### Search of crystals of space group P6/mmm for a given shear modulus

Target: a shear modulus of 58.15 GPa within 7.00 GPa, among 13 crystals of space group P6/mmm. Each candidate is calculated in turn with PET-OMAD-S in UPET.

Values of volume per atom for the candidates, taken from earlier calculations:

\begin{tabular}{lr}
\hline
candidate & volume per atom (Å³) \\
\hline
YRu3B2 & 12.835 \\
CdCu5 & 13.530 \\
Mg3ScB8 & 9.554 \\
ZrB2 & 10.077 \\
YGa2 & 20.177 \\
Zr5Hf & 22.078 \\
ScBe5 & 10.252 \\
NaSb3O9 & 14.433 \\
LaHg2 & 25.121 \\
WO3 & 15.049 \\
HfNb3B8 & 9.247 \\
LaGa2 & 22.980 \\
BaSrGa10 & 21.280 \\
\hline
\end{tabular}

Earlier results for crystals of space group P6/mmm show that a larger volume per atom mostly goes with a lower shear modulus. This guides the choice among the candidates. First candidate: WO3, giving 111.15 GPa. Too high, hence a larger volume per atom. YGa2, at 20.177 Å³, gives 54.07 GPa. The value falls inside the tolerance, so the search stops with this crystal.